Crystals of space group Imm2 screened for a given Debye temperature

The task was to find which of 12 crystals of space group Imm2 had a Debye temperature of 398 K, within 6 K. The Debye temperature was calculated with EAM in LAMMPS 22 Jul 2025 for one candidate at a time.

Before the search, the mean atomic mass of every candidate was already known. The values are listed here.

| candidate | mean atomic mass (u) |
|---|---|
| CoNi2Cu4 | 61.50 |
| CoNiCu2 | 61.18 |
| CoPdPt | 120.14 |
| FeNiPt | 103.21 |
| TiAu7Pt | 180.19 |
| FeNiPd | 73.65 |
| AlW2Mo | 122.65 |
| FeCoPd | 73.73 |
| TiTaMo2 | 105.18 |
| CoNiPt | 104.24 |
| Fe2CoNi2 | 57.60 |
| TiAg3 | 92.87 |

The choice of the next candidate followed earlier results for crystals of space group Imm2, in which a higher mean atomic mass was mostly accompanied by a lower Debye temperature.

The first candidate was AlW2Mo, whose Debye temperature came out at 356 K.

Because the last result was too low, FeNiPt, with a lower mean atomic mass of 103.21 u, was calculated next and gave 271 K.

Against expectation from the rule of thumb, the value for FeNiPt moved away from the target, so other factors besides mean atomic mass played a part. The search was continued. Since the value was too low, the next candidate had a lower mean atomic mass. This was CoNiCu2, with a mean atomic mass of 61.18 u, and it gave 394 K.

This crystal met the requirement, and no further candidates were checked.